Finding among crystals that contain sulfur a crystal with a given volume per atom

The aim is to find, among 10 crystals that contain sulfur, a crystal with a volume per atom of 25.5 Å³, accepted within 0.1 Å³. Each candidate is calculated separately with revPBE+D3(BJ), using GPAW 26.7.0.

Each candidate's mean atomic mass is already known. The table below lists these values.

| candidate | structure | mean atomic mass (u) |
|---|---|---|
| KLuS2 | R-3m | 69.5 |
| CdHgS2 | P-4m2 | 94.3 |
| BiSBr | Pnma | 107.0 |
| Cd4SeS3 | P-43m | 78.1 |
| CsLuS2 | R-3m | 93.0 |
| Ga4SeS3 | P3m1 | 56.8 |
| MgHgS2 | P-4m2 | 72.3 |
| Zn2TeS | P-4m2 | 72.6 |
| CdS | zinc blende | 72.2 |
| RbLuS2 | R-3m | 81.1 |

Among crystals that contain sulfur, a higher mean atomic mass has mostly gone with a larger volume per atom in earlier results. This trend guides the choice of candidates.

Starting with CdS, the calculated volume per atom is 24.7 Å³. Because the value is too low, the search turns to RbLuS2, which has a higher mean atomic mass (81.1 u). The calculation gives 25.5 Å³. The search is complete after two runs, because this crystal matches the target within the tolerance.